For Ga4SbAs3 (R3m), the question is which biaxial strain in the (0001) plane yields a volume per atom of 24.23 Å³, within 0.05 Å³. The answer is sought through r2SCAN calculations performed with VASP 6.6.1. The admissible settings are limited to -2.4, -1.6, -0.8 and 0 %.

The run at -2.4 % returns 23.35 Å³.

At this stage the result is too low. It is known that stretching a crystal usually gives it more volume. The search therefore moves to -1.6 %, where the value is 23.65 Å³.

A linear estimate from the last two results places the target near -0.05 %. At 0 %, the closest setting available, the value is 24.26 Å³.

This meets the target within the tolerance. The search concludes after three runs.

All runs are summarised in the following table in chronological order.

| strain (%) | volume per atom (Å³) |
|---|---|
| -2.4 | 23.35 |
| -1.6 | 23.65 |
| 0 | 24.26 |